Screening crystals that contain chromium by net spin moment per atom

This entry searches 9 crystals that contain chromium for one whose net spin moment per atom is 0.75 μB to within 0.02 μB. Candidates are calculated one after another with PBE, using Quantum ESPRESSO. For each candidate the volume per atom is already known from earlier calculations, and these values are collected in the following table.

```
candidate            volume per atom (Å³)
Cr2FeCoMo2B4 (P2/m)                 9.633
CrFe3O6 (R3)                       10.037
HfTiCrN3 (Imm2)                    10.197
NaCrSeS (R3m)                      19.591
Cr2BiPO6 (R3)                      12.521
ZrCrRu2 (P4/mmm)                   15.557
CrMoCN (R3m)                        9.651
CrSbPO (P4/nmm)                    16.285
VCrO3 (R3)                          9.838
```

Within crystals that contain chromium, previous results suggest that a larger volume per atom usually comes with a larger net spin moment per atom, so the volume per atom serves as a guide. The first candidate is VCrO3, with a calculated net spin moment per atom of 0.46 μB. To bring the result up, a crystal with a larger volume per atom is needed, and ZrCrRu2, with a volume per atom of 15.557 Å³, gives 0.57 μB. The value is too low, which points to a larger volume per atom. The next choice, NaCrSeS at 19.591 Å³, yields 0.75 μB. This result lies within the tolerance, and the crystal is the one sought.